This search addresses the strain along [001] under uniaxial stress at which AlAs (zinc blende) attains a band gap of 1.99 eV (tolerance 0.01 eV), using VASP 6.6.1 at the G0W0@PBE level. The crystal structures had been relaxed beforehand with PBE. The search was confined to the discrete settings 0, +1.5, +3 and +4.5 %.

At 0 %, a value of 2.05 eV is obtained. The value from the first run at an extreme setting was found to be too high, which left settings on one side only. +1.5 % was taken next and gave 1.99 eV. This result is within the tolerance, so the search was concluded.